Among 12 point defects in crystals that contain nitrogen, one with a change in volume per atom of 8.31 %, within 0.30 %, is sought. Calculations with PBEsol in Quantum ESPRESSO 7.5 are run one candidate at a time.

We start from known values of the distance to the site's neighbours. Earlier calculations give them for all candidates, as listed below.

```
candidate  crystal structure                                              defect  mean distance to neighbours (Å)
Ti2CN                 P4/mmm                          Se-doped, cell of 32 atoms                            2.341
InN                 wurtzite                           S-doped, cell of 36 atoms                            2.494
GaN                   Cmc2_1  12.5% C, −1.5% biaxial strain in the (11-20) plane                            1.943
BN               zinc blende                           C-doped, cell of 54 atoms                            1.575
TaWCN                   Pmm2                                              25% Si                            2.343
In6As5N                 P31m                          Sn-doped, cell of 36 atoms                            2.158
TiMoN                 I4_1md                                              25% Bi                            2.618
TaNb3N4                P-6m2                           F-doped, cell of 32 atoms                            2.299
Si3Ge3N8                 P-6                           C-doped, cell of 28 atoms                            1.890
AlGa2As2N              I-4m2                          Pb-doped, cell of 30 atoms                            2.504
TaNbN2                   P-6                                             11.1% W                            1.998
ZrHfTiN3                P3m1                                             16.7% P                            2.600
```

For point defects in crystals that contain nitrogen, earlier results link the distance to the site's neighbours and the change in volume per atom. A larger distance to the site's neighbours mostly means a larger change in volume per atom. The choice of candidates follows this rule. The search begins with TaWCN with 25% Si. Its change in volume per atom is 6.13 %. Since the value is too low, we move to a larger distance to the site's neighbours. The candidate is Pb-doped AlGa2As2N (2.504 Å), which gives 2.97 %. This goes against the rule of thumb. Pb-doped AlGa2As2N moved the result away from the target, so other factors besides the distance to the site's neighbours matter. The search continues. Since the value is too low, we move to a larger distance to the site's neighbours. The candidate is TiMoN with 25% Bi (2.618 Å), which gives 12.08 %. The last two results, on a straight line, put the target near 2.571 Å in distance to the site's neighbours. The nearest remaining candidate, ZrHfTiN3 with 16.7% P (2.600 Å), gives 8.42 %. The value fits the target within the tolerance. The search ends after four runs.